Crystals of space group P4/mmm screened for a given minimum direct gap

The task was to find which of 14 crystals of space group P4/mmm had a minimum direct gap of 4.5 eV, within 0.2 eV. The minimum direct gap was calculated with HSE06 in the unnamed plane-wave code for one candidate at a time.

Earlier calculations had given the mean nearest-neighbour distance for every candidate. The values were as follows.

| candidate | mean nearest-neighbour distance (Å) |
|---|---|
| Ba2ZrSnO6 | 2.237 |
| Sr6SiGeO2 | 2.727 |
| SrCdO2 | 2.453 |
| LaLuAl2O6 | 2.009 |
| Ba3ZnN2O | 2.280 |
| LuAl2BiO6 | 2.001 |
| InBi2BrO4 | 2.381 |
| Ba2ZrHfO6 | 2.263 |
| SrCaO2 | 2.495 |
| Ba2ZrGeO6 | 2.132 |
| BaSrO2 | 2.679 |
| Ca6SiGeO2 | 2.549 |
| MgCdS2 | 2.672 |
| SrMgO2 | 2.392 |

The choice of the next candidate followed earlier results for crystals of space group P4/mmm, in which a larger mean nearest-neighbour distance was mostly accompanied by a smaller minimum direct gap. The calculation for the first candidate, Ca6SiGeO2, gave 0.5 eV. That was too low, so a crystal with a smaller mean nearest-neighbour distance came next: LuAl2BiO6, whose mean nearest-neighbour distance was 2.001 Å. It gave 4.6 eV. With this result close enough to 4.5 eV, the search among the crystals was complete.